# Locating the biaxial strain in the (010) plane at which Zr2HfSnO8 (Amm2) reaches a target in-plane stress

Target: an in-plane stress of -2.3 GPa for Zr2HfSnO8 (Amm2), within 0.2 GPa. Variable: biaxial strain in the (010) plane. Method: CHGNet 0.3.0 in the chgnet package. The available settings are limited to -1, -0.5, +0.5 and +1 %.

Starting at +0.5 %, the calculation gives 0.9 GPa. The last result was too high. Given that more stretching needs more tensile stress, -0.5 % is chosen next. It yields -0.9 GPa.

A straight line through the last two runs reaches the target at about -1.28 %. The nearest available setting, -1 %, gives -2.2 GPa. The target was -2.3 GPa. This result is within tolerance, and the search stops here.